We search for the biaxial strain in the (001) plane that sets the density of states near the Fermi level of InCo2CuO4 (C2/m) to 0.39 states/eV per atom within 0.01 states/eV per atom. Each run uses PBE in CP2K. Calculations are available only at -1, 0, +1 and +2 %.

At 0 %, the first calculation yields 0.42 states/eV per atom.

The first value is too high. To learn which way to move, we run at -1 %. This gives 0.39 states/eV per atom. The target, 0.39 states/eV per atom, is thus met within the tolerance. In total the search took two runs.